Effective hole mass among crystals of four elements

This entry seeks, among 12 crystals of four elements, one with an effective hole mass of 0.60 mₑ, within 0.05 mₑ. The effective hole mass is calculated for one candidate at a time with PBEsol in VASP.

From earlier calculations, the band gap of every candidate is already known:

| candidate | band gap (eV) |
|---|---|
| MgCdSn2P4 (I-4) | 0.866 |
| Cu2B2Te3S (C2) | 0.755 |
| Cd6Te4SeS (Cm) | 0.510 |
| ZnAlAsSe (R3m) | 1.327 |
| Li2ZrSiO5 (P4/nmm) | 4.739 |
| ZrTiPb2O6 (P2_1/c) | 1.317 |
| Al4GaInP6 (P3m1) | 1.047 |
| Zn3CdSe2S2 (Cmm2) | 1.213 |
| TaNbCu6Se8 (P-42m) | 1.412 |
| Ga3CuP2Se2 (P-4m2) | 0.450 |
| BaSrAs4O12 (P2/m) | 3.338 |
| Ta4Fe4Bi3Sb (P-43m) | 0.878 |

In earlier results for crystals of four elements, crystals whose band gap is larger mostly had a larger effective hole mass. The search follows this rule within the family.

A first calculation, for Ga3CuP2Se2, yields 0.19 mₑ. With the result too low, Zn3CdSe2S2 is chosen for its larger band gap of 1.213 eV. It returns 0.27 mₑ. On a straight line through the previous two results, the target falls at a band gap of about 4.360 eV. Next is Li2ZrSiO5 (4.739 eV), giving 1.51 mₑ. Too high a value calls for a smaller band gap. The candidate BaSrAs4O12, with 3.338 eV, is calculated next and gives 2.38 mₑ. With BaSrAs4O12, the result moves the wrong way, which shows that band gap alone does not decide the outcome. With the result too high, ZrTiPb2O6 is chosen for its smaller band gap of 1.317 eV. It returns 0.58 mₑ. This is the crystal the search was looking for, found after five runs.